The biaxial strain in the (001) plane required for a chosen density in HfWO4 (Cmmm)

At which biaxial strain in the (001) plane does the density of HfWO4 (Cmmm) come to 9.973 g/cm³, to within 0.008 g/cm³? We answer this question with r2SCAN calculations in the unnamed plane-wave code. Only the settings -1.5, -1, -0.5 and 0 % may be used for runs. Intermediate values are not accessible.

At 0 %, the initial run gives 9.876 g/cm³. As the value found so far is too low and stretching a crystal usually lowers its density, the search continues with -1 %. The result at this setting is 9.955 g/cm³. The last step went in the right direction but not far enough, so we go further, to -1.5 %. This gives 9.997 g/cm³. The settings -1.5 % and -1 % are neighbours, and their results bracket the target of 9.973 g/cm³. Neither result, however, lies within the tolerance. The closer of the two is -1 %, with 9.955 g/cm³. A straight line between the two results reaches the target at about -1.21 %.